This memo describes a search for the strain along [100] under uniaxial stress at which Ga2InP3 (I-4m2) has a maximum zone-centre phonon frequency without LO shift of 367 cm⁻¹, with a tolerance of 1 cm⁻¹. The calculations use PBEsol in the unnamed code. Only the following settings can be evaluated: -3.6, -2.4, -1.2 and 0 %.

A first calculation at 0 % yields 357 cm⁻¹.

With the first run at the limit of the range giving too low a value, the remaining settings all lie on one side of it. Of these, −2.4 % is taken next. The result is 364 cm⁻¹.

Drawing a straight line through the two most recent results gives an estimate of about −3.4 %. At −3.6 %, the nearest setting available, the value is 367 cm⁻¹.

This is within the tolerance of the target, and the search ends.